Which of 12 crystals of four elements has a mean nearest-neighbour distance of 2.583 Å, to within 0.030 Å? To answer this, the mean nearest-neighbour distance is calculated with AM05 in SIESTA 5.4.2 for one candidate at a time. Each candidate is listed below with its mean atomic mass, which does not need to be calculated.

```
candidate,structure,mean atomic mass (u)
TaNb2VN4,Pmm2,59.2
TiNb5W2C4,Pm,77.3
In4Sb2AsP,Pc,101.1
Al2In3BP6,Cm,49.6
Si6Ge3PbC4,R3m,45.8
LaNbSn2O6,C2/m,56.5
Sr2Hf2Pb2Bi,Cc,165.1
Zr2HfTiO8,C222,44.7
Rb3K3Cu2O2,P-4m2,53.3
Mg3HgSe2S2,Cmm2,61.9
PdPtTe2Se2,P2/m,119.1
Rb2CdPbF6,P4/mmm,60.5
```

Earlier results for crystals of four elements show that those with a higher mean atomic mass mostly have a larger mean nearest-neighbour distance, and this guides the choice of candidates. The first calculation, for TiNb5W2C4, gives a mean nearest-neighbour distance of 2.137 Å. To raise the result, the search moves to a higher mean atomic mass, selecting PdPtTe2Se2 (119.1 u). The value obtained is 2.592 Å. This identifies the crystal sought, and the search concludes after two runs.